Reaching a chosen density in VSnSe2S2 (P3m1) by adjusting biaxial strain in the (0001) plane

Calculations with PBE+D3(BJ) in GPAW 26.7.0 are used to determine the biaxial strain in the (0001) plane at which the density of VSnSe2S2 (P3m1) comes to 5.060 g/cm³, within a tolerance of 0.006 g/cm³. In answering it, we can draw only on calculations at 0, +0.75, +1.5 and +2.25 %, the settings at which runs are possible.

The search opens with a run at 0 %, and the result is 5.103 g/cm³. The result up to this point is too high. It is known that stretching a crystal usually lowers its density, so the setting has to be shifted accordingly, and with +0.75 % the calculation gives 5.056 g/cm³. This meets the target of 5.060 g/cm³ within the tolerance, and so the search is finished. The runs, interpolated, put the setting for exactly 5.060 g/cm³ at approximately +0.686 %.